The biaxial strain in the (111) plane at which the maximum zone-centre phonon frequency without LO shift of SiC (zinc blende) reaches 797.21 cm⁻¹, within 0.80 cm⁻¹, was sought by calculations at the PBEsol level with VASP 6.6.1. Runs are available at -0.5, 0, +0.5 and +1 % only.

The search was started at 0 %. The result was 786.23 cm⁻¹. The first value lies below the target. To establish which way to proceed, a second run was carried out at +1 %. The result was 780.46 cm⁻¹. The previous change increased the deviation from the target. The direction was therefore reversed, and a run at -0.5 % gave 796.70 cm⁻¹. The target of 797.21 cm⁻¹ is thus met within the tolerance, and the search is ended after three runs.